For WSe2 (P6_3/mmc), we look for the biaxial strain in the (0001) plane that brings the maximum zone-centre phonon frequency without LO shift to 312.19 cm⁻¹, within 0.50 cm⁻¹. Each run uses PBE+D3(BJ) in GPAW. The settings we can actually compute are -2, -1, 0, +1 and +2 %, and that is the full list.

The first run, at +2 %, gives 301.15 cm⁻¹. Starting at an end of the range, we get a value that is too low. That leaves one direction to search in. 0 % comes next and gives 306.96 cm⁻¹. If we draw a straight line through the last two points, it reaches the target near −1.8 %. We run the closest available setting, −2 %, and get 311.90 cm⁻¹. Close enough: the result sits within the tolerance, so the search ends here.